KAlMo2O8 (P-3m1): setting the lattice parameter a by varying the pressure

For KAlMo2O8 (P-3m1), the pressure is sought at which the lattice parameter a comes to 5.611 Å (within 0.005 Å). Calculations with PET-OMat-S in UPET 0.3.1 were used for this. It should be kept in mind that calculations are possible at 0, 1.5, 3, 4.5 and 6 GPa and at no other settings.

Starting at 4.5 GPa, the result is 5.528 Å. The value so far is too low. Since pressure usually shortens the lattice parameters, the next run uses 1.5 GPa, which gives 5.581 Å. From a straight line through the two most recent results, the target should be met near -0.2 GPa. The run was made at 0 GPa, the nearest possible setting, giving 5.610 Å. The result is close enough to the target of 5.611 Å, and three runs were needed in total.

Each of the runs discussed above is collected in the table that follows, ordered as they were run.

| pressure (GPa) | a (Å) |
|---|---|
| 4.5 | 5.528 |
| 1.5 | 5.581 |
| 0 | 5.610 |